The aim here is to find the thickness of a film with (110) faces at which Al2CoRu (P4/mmm) attains a density of states near the Fermi level of 0.980 states/eV per atom, to within 0.030 states/eV per atom. The answer comes from calculations with LDA, run in VASP. The crystal structures used here had previously been relaxed with PBEsol. Within this study, a crystal can be computed at 4.1, 6.2, 8.2 and 10.3 Å only.

The first run, at 4.1 Å, gives 1.411 states/eV per atom. Since the first run already used an extreme setting and its result came out too high, there was no choice about the direction of the next step. That step was 8.2 Å, with a result of 0.997 states/eV per atom. The search is complete after two runs: at 8.2 Å the value is 0.997 states/eV per atom, within the tolerance.